Finding the share of In replaced by Al at which In4SbAsP2 (Pmm2) reaches a given lattice parameter a

I looked for the share of In replaced by Al at which the lattice parameter a of In4SbAsP2 (Pmm2) comes to 4.224 Å, within 0.020 Å, using PBE in VASP. The setup allows runs at 0, 25, 50, 75 and 100 % and at no other settings.

Starting at 100 % gives 4.057 Å.

With the first run at the limit of the range giving a value that was too low, every remaining setting lies on one side of it. Next in line was 50 %, which gave 4.230 Å.

The result is within the tolerance. The search is finished after two runs.

Between the runs, interpolation gives 4.224 Å at about 51.7 %.